## Finding a target density among crystals of space group Fm-3m that contain oxygen

Goal: a density of 6.32 g/cm³, within 0.10 g/cm³. Candidates: 11 crystals of space group Fm-3m that contain oxygen. Method: PBE in Quantum ESPRESSO, one candidate per run.

The mean atomic mass is already known for each candidate. The table lists it.

```
candidate,mean atomic mass (u)
TaPb2BiO6,90.0
Sr2LiReO6,46.4
TaPb2AsO6,76.6
ZrFePb2O6,65.7
TaPb2SbO6,81.3
NaLaSn2O6,49.5
Ba2TiNbO6,51.1
Na2NbSbO6,35.7
Ba2MgWO6,57.9
KTi2BiO6,44.0
Sr2ZnReO6,52.3
```

In crystals of space group Fm-3m that contain oxygen, mean atomic mass and density mostly rise together: a higher mean atomic mass goes with a higher density. Earlier results show this, and we use it here.

The search begins with KTi2BiO6, which gives 6.06 g/cm³. Since the result is too low, we choose a crystal with a higher mean atomic mass. This is Sr2LiReO6, at 46.4 u. Its result is 6.21 g/cm³. The result is below the target. Next: a crystal with a higher mean atomic mass, namely NaLaSn2O6 (49.5 u). Result: 6.07 g/cm³. This is further from the target, not closer. So mean atomic mass does not explain everything. The search continues after NaLaSn2O6. Since the result is too low, we choose a crystal with a higher mean atomic mass. This is Sr2ZnReO6, at 52.3 u. Its result is 6.76 g/cm³. The result is above the target. Next: a crystal with a lower mean atomic mass, namely Ba2TiNbO6 (51.1 u). Result: 6.26 g/cm³. That matches the target. The search stops here.